### Finding a crystal with a chosen minimum direct gap among crystals of space group Cmcm

The goal is a minimum direct gap of 1.35 eV, within 0.10 eV, found among 8 crystals of space group Cmcm. The minimum direct gap of each candidate is calculated in turn with r2SCAN+D3(BJ) in VASP. For reference, the table below gives the formation energy of the candidates, taken from earlier calculations.

| candidate | formation energy (eV/atom) |
|---|---|
| AgC2N3 | 0.332 |
| LiBiSCl2 | −1.323 |
| CuBiSCl2 | −0.773 |
| CuBiCl2O | −0.911 |
| CuBiSeCl2 | −0.717 |
| AgBiSCl2 | −0.797 |
| CuBiTeCl2 | −0.602 |
| LiC2N3 | −0.201 |

In earlier results for crystals of space group Cmcm, the minimum direct gap was mostly larger where the formation energy was higher. This helps decide which candidate to try.

For CuBiCl2O, the first candidate, the calculation gives 0.37 eV.

Since the result is too low, we turn to CuBiSeCl2, which has a higher formation energy (−0.717 eV/atom). It gives 0.87 eV.

By a linear estimate, the target needs a formation energy of about −0.531 eV/atom. Among the remaining crystals, CuBiTeCl2 is closest at −0.602 eV/atom. Its result is 1.41 eV.

This is the crystal we were looking for, so the search stops here.